Matching the in-plane stress of ScAlO3 (R32) to a target value through the biaxial strain in the (11-20) plane

The biaxial strain in the (11-20) plane at which the in-plane stress of ScAlO3 (R32) reaches 5.231 GPa, within 0.500 GPa, is sought by calculations with MACE-MPA-0+D3(BJ) in MACE 0.3.16. No settings other than -1.5, -0.75, +0.75 and +1.5 % were considered in the runs.

Starting at -0.75 %, a value of -2.710 GPa is obtained. The result is too low, and more stretching needs more tensile stress. The next setting is therefore +0.75 %, for which 2.556 GPa is obtained. A straight line through the last two runs reaches the target at about +1.51 %. The nearest available setting, +1.5 %, gives 4.981 GPa. The target of 5.231 GPa is met within the tolerance, and the search is stopped.

Each run described above is listed in the table, in order of execution.

```
strain (%)  in-plane stress (GPa)
-0.75                      -2.710
0.75                        2.556
1.5                         4.981
```